Runs in VASP with PBE are used to find the pressure at which the band gap of Ca2TaBiO6 (I4/m) comes to 2.45 eV, to within 0.01 eV. Calculations are limited to 0, 2.5, 5 and 10 GPa.

At 0 GPa, the first calculation gives 2.53 eV.
Since the first run sat at the edge of the available settings and its value was too high, the remaining settings all lie on one side. Of these, 5 GPa is tried next and gives 2.45 eV.
The result is within the tolerance. The search is complete after two runs.